# Screening single layers for a given ionisation energy

Which of 10 single layers has an ionisation energy of 6.911 eV, within 0.090 eV? We answer this by calculating the ionisation energy of one candidate after another with HSE03 in VASP. The crystal structures had been relaxed with PBEsol before these calculations.

For each candidate, the band gap from earlier calculations is given below.

| candidate | band gap (eV) |
|---|---|
| SbAsTeSe2 | 0.8 |
| MgZnBr4 | 4.7 |
| BiSbTeSe2 | 1.2 |
| CoNiBr4 | 2.7 |
| PbSb2Te4 | 1.0 |
| CrPS4 | 1.9 |
| TiCdBr5Cl | 2.4 |
| ZrPtSn2S8 | 1.7 |
| GeSnS4 | 1.6 |
| TiCdBr6 | 2.4 |

For single layers, earlier results indicate that the ionisation energy is mostly higher where the band gap is larger. This trend guides the search.

1. As the first candidate, PbSb2Te4 has an ionisation energy of 5.251 eV.
2. To raise the result, we select CoNiBr4, with a larger band gap of 2.7 eV. Its value is 7.047 eV.
3. Since the result exceeds the target, the next candidate has a smaller band gap. This is TiCdBr5Cl (2.4 eV), which gives 7.684 eV.
4. The value for TiCdBr5Cl lies further from the target than expected from the band gap. This shows that the band gap is not all that counts. The search proceeds. Since the result exceeds the target, the next candidate has a smaller band gap. This is GeSnS4 (1.6 eV), which gives 6.941 eV.

This crystal meets the target, and no further candidates are examined.